### Screening crystals that contain zinc by elastic constant C12

We look for a crystal among 12 crystals that contain zinc with an elastic constant C12 of 104.55 GPa. A deviation of up to 3.00 GPa is accepted. Each candidate is calculated separately with LAMMPS at the rigid-ion Morse level.

Earlier calculations cover the mean nearest-neighbour distance of each candidate. The values are collected in this table.

```
candidate,structure,mean nearest-neighbour distance (Å)
CaZnFe4O8,R3m,1.957
Mg3ZnO4,P3m1,1.977
MgZnO2,P-4m2,1.971
ZnAl2SnO6,P-6m2,1.919
Ca4ZnO5,R-3m,2.319
Sr3ZnO4,Pm-3m,2.501
Mg2Zn2Ge3SnO12,R3,1.906
Mg3ZnSn2O8,R-3m,1.972
TiZn2SiO6,P4/mmm,1.970
Mg3ZnSi2O8,R-3m,1.766
Mg3ZnGe2O8,R-3m,1.840
ZnSnO3,R-3,2.013
```

Among crystals that contain zinc, a larger mean nearest-neighbour distance mostly goes with a lower elastic constant C12. This comes from earlier results. It helps us pick the next candidate. The first candidate is ZnSnO3. Its elastic constant C12 comes out as 114.13 GPa. This is too high. So we pick a crystal with a larger mean nearest-neighbour distance: Ca4ZnO5, at 2.319 Å. It gives 103.93 GPa. The result is close enough to the target. So this crystal is the one we wanted.